We want to find the pressure at which ZnAu (CsCl type) has a maximum zone-centre phonon frequency without LO shift of 178 cm⁻¹, give or take 2 cm⁻¹. To find it, we run PBEsol calculations in GPAW 26.7.0. The available settings are limited to 0, 4, 8 and 12 GPa.

At 0 GPa, the first calculation yields 145 cm⁻¹. The value from the first run, made at one end of the range of settings, is too low. The remaining candidates all lie on one side of it. Taking 4 GPa next, we get 157 cm⁻¹.

The last two runs, joined by a straight line, put the target at roughly 11.0 GPa. At 12 GPa, the closest setting to that, the result is 177 cm⁻¹. This is close enough to the target, and no further runs are needed.